Calculations with PBEsol, performed in VASP 6.6.1, are used to determine the strain along [010] under uniaxial stress at which ZrTi2PdSi4 (Pm) attains a mean nearest-neighbour distance of 2.484 Å, to within 0.002 Å. The set of settings at which calculations were possible is limited to -3, -1.5, 0, +1.5 and +3 %.

The first calculation, at 0 %, gives 2.473 Å. At this stage the result is too low. It is known that stretching a crystal usually moves its atoms apart, and the search therefore moves to +1.5 %. This setting gives 2.484 Å. This lies within the tolerance around the target of 2.484 Å, and the search ends after two runs.